Adjusting the biaxial strain in the (0001) plane to set the minimum direct gap of LiAsO3 (R-3)

At which biaxial strain in the (0001) plane does the minimum direct gap of LiAsO3 (R-3) reach 6.14 eV, within 0.06 eV? Calculations with G0W0@PBE in VASP answer this. The crystal structures had been relaxed beforehand with another method, PBEsol. For this question the available settings are -1.6, -0.8, 0, +0.8 and +1.6 %, and the answer must be drawn from among them.

A first calculation at 0 % yields 6.31 eV. This is too high, and a single run does not tell us in which direction to move, so a second run is made at +0.8 %. It gives 6.01 eV. Here the search finds no suitable setting. The target of 6.14 eV falls between the results for 0 % and +0.8 %, yet both miss it by more than the tolerance. The best available choice is +0.8 %, with 6.01 eV. Linear interpolation between the two results suggests the target would be met at about +0.45 %.